Our task is to find the biaxial strain in its plane for which the mean nearest-neighbour distance of Sb2TeSe2 (single layer) comes to 2.9157 Å, allowing a deviation of 0.0020 Å. The calculations are done with PET-OMAD-S in UPET 0.3.1. Only a fixed set of settings is available for the runs, namely 0, +1.5, +3 and +4.5 %.

The first run, at 0 %, gives 2.8950 Å.

The result so far is too low. Since stretching a crystal usually moves its atoms apart, the next setting should lie on the side that corrects this, so we ran +3 %, which gave 2.9152 Å.

This result meets the target within the tolerance, so we stopped the search at this point.